Out of 16 crystals that contain selenium, I want one whose minimum direct gap comes to 1.28 eV within 0.06 eV. The calculations use HSE06@PBE in GPAW 26.7.0, and I do them for one candidate at a time. I did not relax the structures in this step. They had been relaxed with PBEsol beforehand.

The mean atomic mass of each candidate is known in advance, as listed here.

| candidate | mean atomic mass (u) |
|---|---|
| NaLiGa2Se4 (C222_1) | 60.66 |
| NbTl3Se2S2 (Fmm2) | 116.01 |
| Zn4TeSeS2 (Pmm2) | 66.53 |
| CdSnSe2 (R3m) | 97.27 |
| MgZn2Te2Se (I-4m2) | 81.54 |
| Cd3SeS2 (P31m) | 80.05 |
| CaZn2SeS2 (Imm2) | 52.32 |
| HgPbSeS (P3m1) | 129.71 |
| MgZn3Se4 (I-42m) | 67.04 |
| PtSn3SeS7 (R3m) | 71.22 |
| MgHgSe2 (P3m1) | 95.71 |
| MgZn2Se2S (I-4m2) | 57.51 |
| Cd5PbTeSe5 (Cm) | 107.64 |
| Mg6TeSe3S2 (P3m1) | 47.87 |
| Cd6TeSe2S3 (Cm) | 88.02 |
| NaInSe2 (R-3m) | 73.94 |

Earlier results for crystals that contain selenium show that those with a higher mean atomic mass mostly have a smaller minimum direct gap. This relation guides the choice among the candidates. I began with Zn4TeSeS2. Its minimum direct gap comes out as 2.13 eV. The value lies above the target, which points to a higher mean atomic mass. The next candidate is CdSnSe2, with 97.27 u, and it yields 1.74 eV. Above the target, so next comes Cd5PbTeSe5, whose mean atomic mass is higher at 107.64 u. It gives 1.96 eV. The result for Cd5PbTeSe5 moved away from the target, against the rule of thumb, so mean atomic mass is not the only factor. I continue the search. Since the result is above the target, I picked a crystal with a higher mean atomic mass: HgPbSeS, at 129.71 u. It gives 1.26 eV. This crystal meets the criterion, so I stopped after four runs.